A band gap of 1.373 eV, within 0.040 eV, is sought among 12 crystals that contain indium. Candidates are calculated one after another with WC in FLEUR. The geometries come from an earlier relaxation with r2SCAN. The mean atomic mass is already available for each candidate. It is shown in the table.

```
candidate          mean atomic mass (u)
InAlSb2 (P-4m2)                      96
Zr2InC (P6_3/mmc)                    77
Y6ScInN8 (P2/m)                      50
InCl (Cmcm)                          75
In5Cu2Sn (P4mm)                     102
Y3AlInN5 (Imm2)                      48
InCuSn2O6 (R3)                       51
InAlSb2 (Amm2)                       96
In3BN4 (R-3m)                        51
In2Co (Fddd)                         96
Sc3In2N5 (C2/m)                      43
ScGa2In3N6 (C2/m)                    51
```

For crystals that contain indium, earlier results link a higher mean atomic mass with a smaller band gap in most cases. The choice of the next candidate followed this rule.

First, InAlSb2 (P-4m2) is tried. It gives a band gap of 0.364 eV.

This is too low. A crystal with a lower mean atomic mass is next. This is Y6ScInN8, with a mean atomic mass of 50 u. It gives 0.443 eV.

The value is too low. The search moves to a lower mean atomic mass. Sc3In2N5, with 43 u, gives 1.352 eV.

The crystal meets the condition. The search took three runs.